Target: a mean nearest-neighbour distance of 2.856 Å, within 0.040 Å. Candidates: 10 crystals of two elements. Each is calculated in turn with rMS-RPBEl in VASP 6.6.1. The table lists the mean atomic mass of all candidates, known beforehand.

```json
[
  {"candidate": "CdO", "structure": "rock salt", "mean atomic mass (u)": 64.2},
  {"candidate": "YBi", "structure": "CsCl type", "mean atomic mass (u)": 148.9},
  {"candidate": "HfS2", "structure": "Pca2_1", "mean atomic mass (u)": 80.9},
  {"candidate": "Mg2Ge", "structure": "antifluorite", "mean atomic mass (u)": 40.4},
  {"candidate": "MnSi", "structure": "CsCl type", "mean atomic mass (u)": 41.5},
  {"candidate": "SiSn", "structure": "zinc blende", "mean atomic mass (u)": 73.4},
  {"candidate": "TeO3", "structure": "R-3c", "mean atomic mass (u)": 43.9},
  {"candidate": "SiO2", "structure": "P4_12_12", "mean atomic mass (u)": 20.0},
  {"candidate": "Ti2C", "structure": "Fd-3m", "mean atomic mass (u)": 35.9},
  {"candidate": "TiSi", "structure": "Pnma", "mean atomic mass (u)": 38.0}
]
```

For crystals of two elements, mean atomic mass and mean nearest-neighbour distance mostly rise together: a higher mean atomic mass, a larger mean nearest-neighbour distance. This guides which candidate comes next.

The search starts with CdO. The result is 2.388 Å.

Below the target. A higher mean atomic mass is needed, so HfS2 comes next, with 80.9 u. Its result is 2.525 Å.

The result is below the target. YBi has a higher mean atomic mass (148.9 u) and is tried next. It gives 3.367 Å.

The search ended without a match after three runs. The results so far and the search rule place the wanted mean atomic mass between 80.9 u and 148.9 u. None of the untried candidates falls in that range. The closest result was that of HfS2, with 2.525 Å.